We seek the pressure at which CoNi6PtSi8 (Pm) has a lattice parameter c of 11.03 Å, to within 0.01 Å. The lattice parameter c is calculated with PBEsol using the unnamed code. Consider only 0, 2.5, 5 and 10 GPa, since runs at any other setting are not possible here.

We begin at 0 GPa and obtain 11.27 Å.

With the value too high, the next setting is chosen on the side indicated by the fact that pressure usually shortens the lattice parameters. This is 2.5 GPa, and the result is 11.21 Å.

From the last two runs, a linear estimate gives 10.0 GPa. The run at the nearest setting, 10 GPa, yields 11.04 Å.

Result: 10 GPa, with 11.04 Å, which is within tolerance of the target 11.03 Å.